Search over 9 crystals of three elements for a minimum direct gap of 3.9 eV within 0.2 eV. Method: GLLB-SC in GPAW 26.7.0, one candidate per run. Before these calculations, the structures were relaxed using PBEsol. Already available for all candidates is the mean atomic mass:

| candidate | structure | mean atomic mass (u) |
|---|---|---|
| CaCd2Sb2 | P-3m1 | 101.7 |
| Si2GeN4 | Cc | 26.4 |
| Pb3SeS2 | I4/mmm | 127.4 |
| Si3GeO8 | C2/m | 23.7 |
| Y2Si2O7 | C2/m | 31.5 |
| PbClF | P4/nmm | 87.2 |
| GaBiO3 | R3c | 65.3 |
| SiSn3O8 | P2 | 42.7 |
| SrSbBr | Fdd2 | 96.4 |

For crystals of three elements, earlier results link a higher mean atomic mass mostly to a smaller minimum direct gap. The next candidate is picked accordingly.

SrSbBr comes first and yields 0.8 eV. The result is too low. SiSn3O8, with the lower mean atomic mass of 42.7 u, follows and gives 3.9 eV. This matches 3.9 eV within the tolerance, so this crystal is the one looked for.